## Solving for share of Si replaced by Ge at a prescribed mean nearest-neighbour distance of SiO2 (P4_32_12)

Target: a mean nearest-neighbour distance of 1.6176 Å within 0.0050 Å for SiO2 (P4_32_12). Variable: share of Si replaced by Ge. Calculations: PBEsol, the unnamed code. Runs can be made only at 0, 25, 50, 75 and 100 %.

Starting at 25 %: 1.6323 Å.

Above the target, with no direction known from a single run. Run 2, at 0 %: 1.6187 Å. This is close enough to the target, and the search ends here after two runs.